Which of 11 crystals of three elements has an effective hole mass of 0.80 mₑ, within 0.05 mₑ? Candidates are calculated one by one, using PBE+D3 in VASP. Before these calculations, all structures had been relaxed using PBE. The minimum direct gap of each candidate is known from earlier calculations and is listed below.

| candidate | minimum direct gap (eV) |
|---|---|
| CaClF (P6_3/mmc) | 5.546 |
| CdSeO4 (Cmcm) | 2.013 |
| SnSiO4 (Pmn2_1) | 1.727 |
| ZnSiN2 (R3m) | 0.593 |
| Hg2SnF6 (P-31m) | 1.114 |
| PbGeO3 (R32) | 0.989 |
| SiCO4 (C222_1) | 6.373 |
| Si3Ge3N8 (Pm) | 3.011 |
| Al2AsP (R3m) | 2.096 |
| In2Ge2O7 (C2/m) | 1.739 |
| GeSnO3 (R32) | 0.653 |

In crystals of three elements, earlier calculations show the effective hole mass tending to be larger when the minimum direct gap is larger. Candidates are chosen with this in mind.

First candidate: In2Ge2O7, giving an effective hole mass of 1.26 mₑ. Since the value is too high, the search moves to a smaller minimum direct gap and takes ZnSiN2 (0.593 eV), which yields 0.53 mₑ. The straight line through the two latest results meets the target at a minimum direct gap of about 1.017 eV. Among the remaining crystals PbGeO3, with 0.989 eV, is closest, and its result is 0.80 mₑ. This is the crystal sought, and the search ends after three runs.